Here I determine, with PET-OMat-S calculations in UPET 0.3.1, the biaxial strain in the (10-10) plane at which Al4Ni3Cu2Pt (P3m1) has a density of 7.15 g/cm³ within 0.01 g/cm³. Only the settings -0.5, 0, +0.5 and +1 % can be calculated here.

My first run is at 0 % and yields 7.19 g/cm³.
So far the result is too high, and stretching a crystal usually lowers its density. I therefore tried +0.5 % next and got 7.15 g/cm³.
The target is met at +0.5 %, with 7.15 g/cm³, after two runs.